This search looks for the pressure that gives Sr3SiSe (P3m1) a volume per atom of 34.756 Å³, with a tolerance of 0.400 Å³. All runs use PET-OMat-S in UPET 0.3.1. Runs are available only at 0, 1, 2 and 4 GPa.

Starting at 0 GPa gives a value of 35.507 Å³.

So far the value was too high. The next setting, 1 GPa, lies on the side indicated by the fact that pressure lowers the volume per atom. Its result was 33.714 Å³.

Settings 0 GPa and 1 GPa are next to each other and their results enclose the target of 34.756 Å³. Neither is close enough. The closer of the two is 0 GPa, at 35.507 Å³. On a straight line between them, the target lies near 0.4 GPa.